**Finding a crystal with a target shear modulus among crystals that contain aluminium**

Suppose we need a crystal with a shear modulus of 102.64 GPa, within 4.00 GPa, and we have 10 crystals that contain aluminium to choose from. The shear modulus is calculated with SevenNet-l3i5 in SevenNet, one candidate at a time. The table below lists the formation energy of all candidates, taken from calculations done earlier.

| candidate | formation energy (eV/atom) |
|---|---|
| Al3In2As3P2 (R3m) | -0.3969 |
| YSc2AlN4 (P2/m) | -1.5352 |
| Y6Al2C (Fm-3m) | -0.3725 |
| Al3GaO6 (R-3) | -2.6465 |
| InAlN2 (P3m1) | -0.5799 |
| MnAlSn (P4/nmm) | -0.1441 |
| NbAlO4 (P2_1/c) | -2.5224 |
| YAlO3 (cubic perovskite) | -3.1935 |
| MnAl4NiIr2 (Cmmm) | -0.7177 |
| TaMnAlIr (F-43m) | -0.6453 |

Earlier results for crystals that contain aluminium show that those with a higher formation energy mostly have a lower shear modulus, and we can use this to guide our choice.

To get started, we calculate MnAlSn and obtain 41.06 GPa. To bring the value up toward the target, we pick a crystal with a lower formation energy, namely YSc2AlN4 with -1.5352 eV/atom. It yields 100.98 GPa. Since this result falls within the tolerance, we have found the crystal that matches 102.64 GPa, after two runs.